This entry tracks the search for the pressure that brings the lattice parameter a of Cu (fcc) to 3.5885 Å, within 0.0020 Å, using EAM calculations in LAMMPS. The available runs cover 0, 1.5, 3, 4.5 and 6 GPa, and nothing in between or beyond.

We start at 0 GPa, which gives 3.6136 Å. So far the result is too high. We know that pressure usually shortens the lattice parameters, so the search moves to 1.5 GPa. That run gives 3.6008 Å. A linear estimate from the last two runs points to about 2.9 GPa. We use 3 GPa, the closest setting available, and get 3.5885 Å. This is close enough to the target of 3.5885 Å, and the search ends after three runs.